This search looks for the pressure that gives Sr2ZrTiO6 (P4/mmm) a mean nearest-neighbour distance of 2.139 Å, allowing 0.001 Å. All runs are done in LAMMPS with rigid-ion Morse. Runs are possible only at the following settings: 0, 2, 4 and 6 GPa.

A first calculation at 0 GPa gives 2.147 Å. With the result too high, the search turns to the side indicated by physics: pressure usually brings the atoms closer together. Accordingly, 4 GPa is run next and returns 2.131 Å. The last two runs define a straight line that meets the target at about 2.0 GPa. At 2 GPa, the nearest setting available, the result is 2.139 Å. The result matches 2.139 Å within the tolerance. The search ends here.

All runs are collected in the following table in chronological order.

| pressure (GPa) | mean nearest-neighbour distance (Å) |
|---|---|
| 0 | 2.147 |
| 4 | 2.131 |
| 2 | 2.139 |